# Ionisation energy among films with (100) faces that contain sulfur

The question was which of 10 films with (100) faces that contain sulfur had an ionisation energy of 5.908 eV, within 0.040 eV. The ionisation energy was calculated for one candidate at a time with PBEsol in Quantum ESPRESSO 7.5. The mean nearest-neighbour distance of each candidate, known from earlier calculations, was as follows.

<table>
<tr><th>candidate</th><th>crystal structure</th><th>film</th><th>mean nearest-neighbour distance (Å)</th></tr>
<tr><td>Pb4TeSeS2(100)</td><td>C2/m</td><td>14.0 Å</td><td>2.83</td></tr>
<tr><td>Cd5TeSe2S2(100)</td><td>I-4m2</td><td>8.6 Å</td><td>2.55</td></tr>
<tr><td>Cd2HgSe2S(100)</td><td>Imm2</td><td>8.5 Å</td><td>2.54</td></tr>
<tr><td>Hg5SeS4(100)</td><td>I-4m2</td><td>4.2 Å</td><td>2.47</td></tr>
<tr><td>Zn3SeS2(100)</td><td>Imm2</td><td>9.6 Å</td><td>2.30</td></tr>
<tr><td>Ta3P3S2O13(100)</td><td>–</td><td>10 Å, S at the surface</td><td>1.68</td></tr>
<tr><td>ZnCd4Se2S3(100)</td><td>Imm2</td><td>4.1 Å</td><td>2.40</td></tr>
<tr><td>Zr2SO3(100)</td><td>–</td><td>10 Å, S at the surface</td><td>2.11</td></tr>
<tr><td>Be2Cd3TeS4(100)</td><td>I-4m2</td><td>3.9 Å</td><td>2.22</td></tr>
<tr><td>Zn3Se2S(100)</td><td>Cmc2_1</td><td>17.6 Å</td><td>2.35</td></tr>
</table>

The search was guided by a trend seen earlier for films with (100) faces that contain sulfur: where the mean nearest-neighbour distance was larger, the ionisation energy was mostly lower.

The first candidate was Cd2HgSe2S(100), whose ionisation energy came out as 5.635 eV. To raise the value, ZnCd4Se2S3(100) was calculated next, its mean nearest-neighbour distance being 2.40 Å and thus smaller. The result was 5.922 eV. The search ended here, since this was the crystal that had been sought.